The task is to find the thickness of a film with (110) faces giving BN (zinc blende) an ionisation energy of 6.68 eV, to within 0.01 eV. Runs are done with PBE in ABINIT 10.8.3. Runs are possible only at 5.1, 9, 12.8 and 16.7 Å.

The first result, at 12.8 Å, is 6.70 eV.

The value is too high, but a single run cannot tell which way to move. At 9 Å we get 6.68 eV.

This is close enough to the target, and the search ends after two runs.